Here I try to find, out of 11 crystals of space group I4mm, one whose minimum optical phonon frequency is 44.80 cm⁻¹ within 4.00 cm⁻¹. Each candidate is calculated separately with SevenNet-l3i5 in SevenNet.

I list below the bulk modulus of each candidate, as known from earlier calculations.

```
candidate       bulk modulus (GPa)
Sr3ZrRuO7                   133.88
CoNiCu                      194.12
TiTaNbC3                    288.17
TaNb3Ge4Sb2As2              152.44
HfTa3NbC5                   296.76
MnFeNi                      371.08
ZrHfNbN3                    269.97
Fe4Ni3                      156.17
HfTaNbC3                    278.95
Al4CoNiRh2                  177.40
Sr3HfSnO7                   128.94
```

I chose candidates with this in mind: among crystals of space group I4mm, earlier results show that the minimum optical phonon frequency is mostly higher where the bulk modulus is higher.

Starting with CoNiCu, I obtain a minimum optical phonon frequency of 156.46 cm⁻¹. That is too high, so I take a crystal with a lower bulk modulus next: Sr3ZrRuO7, with 133.88 GPa. It gives 42.95 cm⁻¹. So this crystal is the one I was looking for, found after two runs.